We look for the biaxial strain in the (010) plane that gives Si3Ge3N8 (C2) a mean nearest-neighbour distance of 1.7905 Å, within 0.0006 Å, using PBE calculations in GPAW. The available runs cover 0, +0.75, +1.5 and +2.25 % and nothing in between.

At 0 %, the first calculation yields 1.7786 Å. The value so far is too low. Since stretching a crystal usually moves its atoms apart, the next setting to try is +0.75 %, which gives 1.7825 Å. Drawing a straight line through the last two points puts the target near +2.29 %. The closest setting we can use is +2.25 %, and it yields 1.7902 Å. This result falls inside the tolerance, and the search stops here.